Finding the biaxial strain in the (100) plane that gives PtS (P4_2/mmc) the mean nearest-neighbour distance we want

Our task is to find the biaxial strain in the (100) plane at which PtS (P4_2/mmc) has a mean nearest-neighbour distance of 2.2715 Å, within 0.0030 Å. We shall do this by running PBEsol calculations in GPAW. Each calculation has to use one of the settings listed here: -3, -1.5, 0, +1.5 and +3 %.

A first run at -1.5 % returns 2.2897 Å. With the value currently too high, we can use the fact that stretching a crystal usually moves its atoms apart. This points us to -3 %, which gives 2.2719 Å. That is close enough to the target of 2.2715 Å, and we can stop.